This entry records a search for the strain along [11-20] under uniaxial stress that brings the volume per atom of Al4AsP3 (R3m) to 20.998 Å³, with a tolerance of 0.010 Å³. Each run uses PBEsol in VASP. Runs can be carried out at -1, -0.5, 0, +0.5 and +1 %, and nowhere in between.

At 0 %, the first calculation gives 21.056 Å³.

At this stage the result is too high. It is known that stretching a crystal usually gives it more volume, so the search moved to −1 %, which gave 20.954 Å³.

A linear estimate from the last two runs puts the target at roughly −0.57 %. The closest setting available is −0.5 %, and it gives 21.005 Å³.

This meets the target within the tolerance, so the search is complete after three runs.